We want to know at which pressure the density of Hf3Si3N8 (Imm2) comes to 7.964 g/cm³, allowing a deviation of 0.030 g/cm³. Calculations with r2SCAN in VASP give the answer. You may choose only among 0, 4, 8 and 16 GPa, since no other settings can be run.

The search begins with a run at 0 GPa, which gives 7.811 g/cm³. To correct a value that is too low, we use the fact that pressure raises the density. This leads to 4 GPa, and the run gives 7.950 g/cm³. That is close enough to 7.964 g/cm³, and no further runs are needed.